Finding the share of S replaced by Te that gives MgCd2S3 (Imm2) the right density

At what share of S replaced by Te does MgCd2S3 (Imm2) arrive at a density of 5.06 g/cm³, give or take 0.04 g/cm³? The search below answers this with r2SCAN calculations in VASP. Runs are available at 0, 33.3, 66.7, 83.3 and 100 % and at no other settings.

Starting at 83.3 %, the calculation returns 4.95 g/cm³. This result is below the target, and one run alone cannot show which way the setting should move, so the next run is made at 66.7 %, giving 4.83 g/cm³. A linear estimate from the last two runs points to roughly 99 %, so the next run uses the nearest available setting, 100 %, and yields 5.04 g/cm³. That is within the tolerance, so the search ends there, after three runs.

Gathered in one place, the runs look like this, listed from first to last.

| share replaced (%) | density (g/cm³) |
|---|---|
| 83.3 | 4.95 |
| 66.7 | 4.83 |
| 100 | 5.04 |